Effect of thickness of a film with (110) faces on the ionisation energy of GaAs (zinc blende), with a target value in view

The aim is to find the thickness of a film with (110) faces at which GaAs (zinc blende) has an ionisation energy of 5.50 eV, to within 0.02 eV. I use r2SCAN in GPAW 26.7.0. Runs are available at 4, 8, 12.1 and 16.1 Å and at no other settings.

Run one, at 8 Å: 5.25 eV.

Too low so far. I probe 4 Å to see which way the value moves, and obtain 5.51 eV.

4 Å gives 5.51 eV, which is close enough to 5.50 eV. That completes the search in two runs.